Search over share of Ni replaced by Co for a wanted density of states near the Fermi level of VNi4Mo (C2/m)

Calculations with PBE in Quantum ESPRESSO were used to find the share of Ni replaced by Co at which VNi4Mo (C2/m) has a density of states near the Fermi level of 1.00 states/eV per atom, within 0.02 states/eV per atom. Only 0, 25, 50, 75 and 100 % are available as settings for these runs.

A first run was made at 50 % and gave 1.18 states/eV per atom. Too high a value was obtained, and one run does not show which way to go. A second run at 0 % gave 0.81 states/eV per atom. The last two runs, joined by a straight line, reach the target at about 26 %. The run at 25 %, the nearest available setting, gave 0.99 states/eV per atom. The tolerance is met by this value, so the search was concluded.